This section searches 11 crystals of space group P4/mmm for one with a transverse speed of sound of 2.7 km/s, to within 0.1 km/s. Candidates are calculated one at a time with SevenNet-0 in SevenNet 0.13.0. Earlier calculations give the volume per atom for each candidate, as shown in the following table.

| candidate | volume per atom (Å³) |
|---|---|
| TiZn2Co | 13.4 |
| Cd2Co6CN | 11.1 |
| Ti2Ta2NbRu5 | 15.5 |
| Sr3Hf2NbO9 | 14.1 |
| Ca2NbSnO6 | 13.5 |
| ZrHfB2 | 14.5 |
| NaAgO | 16.3 |
| Sr2RuPbO6 | 14.6 |
| LiGe2BiO6 | 11.0 |
| HfTiAsC | 15.5 |
| ZrHfCN | 12.4 |

Among crystals of space group P4/mmm, earlier results show that those with a larger volume per atom mostly have a lower transverse speed of sound. This trend guided the choice of candidates. The search begins with LiGe2BiO6, for which the calculation gives 3.6 km/s. The value exceeds the target, and the search therefore moves to a larger volume per atom. For Ca2NbSnO6, with a volume per atom of 13.5 Å³, the result is 3.5 km/s. With the result too high, Ti2Ta2NbRu5 is chosen next for its larger volume per atom of 15.5 Å³. It gives 1.7 km/s. A linear estimate from the two most recent results places the target near a volume per atom of 14.4 Å³. Among the crystals left, ZrHfB2, with 14.5 Å³, is closest and yields 3.1 km/s. The last two results define a straight line that reaches the target at a volume per atom of about 14.8 Å³. Of the candidates not yet calculated, Sr2RuPbO6 (14.6 Å³) is closest, and its result is 2.7 km/s. This value meets the target within the tolerance, so this crystal is the one being looked for.